Using r2SCAN in the unnamed plane-wave code, we will calculate the Debye temperature of 10 crystals that contain silver one by one until we find one at 327.1 K, allowing a deviation of 9.0 K.

From earlier calculations we already know the volume per atom of each candidate. The table lists them.

| candidate | structure | volume per atom (Å³) |
|---|---|---|
| NiCu2Ag | P4/mmm | 12.60 |
| Ag4Br3Cl | P-43m | 29.51 |
| AgRhRu2 | P3m1 | 14.47 |
| Cu2AgRu | P3m1 | 13.59 |
| ScAg | CsCl type | 19.89 |
| TlAgS | Pnma | 24.31 |
| Ga2CuAgTeSe3 | P1 | 24.65 |
| TiAgIr2 | P4/mmm | 14.88 |
| Zn2AlAgTe4 | I-42m | 29.63 |
| AgPdSnSb | P3m1 | 22.09 |

For crystals that contain silver, earlier results show a common pattern: when the volume per atom is larger, the Debye temperature is mostly lower. Let's use that to pick candidates. The first candidate is Ag4Br3Cl, and its Debye temperature comes out as 69.7 K. Because the result is too low, we choose Cu2AgRu, whose volume per atom of 13.59 Å³ is smaller. Its result is 319.9 K. That value is close enough to the target of 327.1 K, and this crystal is the one the search was after. It took two runs.